At what strain along [001] under uniaxial stress does the mean nearest-neighbour distance of CsAu (CsCl type) come to 3.605 Å, within a tolerance of 0.001 Å? This is settled by calculations at the PBEsol level in VASP 6.6.1. Calculations are, however, available only at -3.6, -2.4, -1.2 and 0 %, so the answer must be drawn from these settings alone.

Starting at 0 %, one obtains 3.610 Å. It is known that stretching a crystal usually moves its atoms apart. As the result obtained so far is too high, the search moves accordingly to -1.2 %, where the value is 3.606 Å. This falls within the tolerance, and the search concludes after two runs.